**Adjusting biaxial strain in the (001) plane to reach a target band gap in Ge2SiN4 (I-42d)**

This search finds the biaxial strain in the (001) plane that brings the band gap of Ge2SiN4 (I-42d) to 3.0 eV, with a tolerance of 0.1 eV. All runs were done with r2SCAN in GPAW. Before these calculations, all structures had been relaxed with PBEsol. Only the settings -2, -1, 0, +1 and +2 % can be used here, so any value in between has to be judged from these runs.

At 0 %, the result is 3.2 eV.

Too high. One run is not enough to know which way to go, so the next run is at +2 %. It gives 2.8 eV.

A straight line through the last two runs reaches the target at about +1.0 %. The nearest available setting is +1 %, which gives 3.0 eV.

This is acceptably close to the target of 3.0 eV, so the search is complete.